Calculations with PBE in VASP 6.6.1 determine the biaxial strain in the (0001) plane at which the minimum direct gap of Cd2GeSnO6 (R3) comes to 1.112 eV, within 0.010 eV. Runs are available only at 0, +0.8, +1.6 and +2.4 %.

The search starts at 0 %, which gives 1.178 eV.

With the extreme setting, the first result was too high. The search therefore continued on the one remaining side with +1.6 %, which gave 1.028 eV.

A linear estimate points to roughly +0.70 %, so the next run is at the nearest setting, +0.8 %. It gives 1.108 eV.

The target of 1.112 eV is met within the tolerance, and the search is complete.

All runs are listed below in the order in which they were carried out.

```
strain (%)  minimum direct gap (eV)
0                             1.178
1.6                           1.028
0.8                           1.108
```